Among 10 crystals that contain strontium, we want one whose Young's modulus is 94.66 GPa, within 5.00 GPa. The Young's modulus is calculated for each candidate in turn, with MACE-MPA-0 in MACE. Earlier calculations give the following mean nearest-neighbour distance for each candidate.

| candidate | structure | mean nearest-neighbour distance (Å) |
|---|---|---|
| Sr2TiRuO6 | Fm-3m | 2.139 |
| BaSrAu4O8 | I-4 | 2.133 |
| BaSr2O3 | Cmcm | 2.591 |
| SrCaHf2O6 | Pmm2 | 2.133 |
| SrZn2AsP | P3m1 | 2.633 |
| SrCa3Mg8 | P3m1 | 3.291 |
| BaSrTiPbO6 | F-43m | 2.186 |
| SrHfO3 | cubic perovskite | 2.242 |
| Cs3Sr | Cu3Au type | 5.140 |
| SrAl2SnO6 | P-3m1 | 1.936 |

The choice is guided by earlier results for crystals that contain strontium, where a larger mean nearest-neighbour distance usually came with a lower Young's modulus.

1. Our first run is on SrZn2AsP, which gives 81.57 GPa.
2. Since the value is too low, we try BaSr2O3, which has a smaller mean nearest-neighbour distance of 2.591 Å. Result: 92.05 GPa.

That matches the target of 94.66 GPa, and the search ends with this crystal.